This search looks for a crystal with a Young's modulus of 44.5 GPa, within 7.0 GPa, among 11 crystals of space group P6_3/mmc. The Young's modulus is calculated with PET-OMat-S in UPET 0.3.1, one candidate at a time.

The table below gives the known mean nearest-neighbour distance of each candidate. The values are taken from earlier calculations.

```
candidate,mean nearest-neighbour distance (Å)
Li3Sb,2.708
TaAl2C2,2.100
YCrGe3,2.597
Li9Si4,2.525
Ni2Sn,2.529
AlInTe3,2.820
GaInSe3,2.634
SrLi4,3.052
ScIn3C3,2.292
Na2LiSn,3.115
Nb2Co3Ru,2.510
```

Earlier results for crystals of space group P6_3/mmc show that those with a larger mean nearest-neighbour distance mostly have a lower Young's modulus. This guides the choice of candidates. Candidate one is Li9Si4. It yields 70.7 GPa. The value exceeds the target. A crystal with a larger mean nearest-neighbour distance is chosen next: GaInSe3, at 2.634 Å. It gives 42.1 GPa. The sought crystal has been found. No further candidates are checked.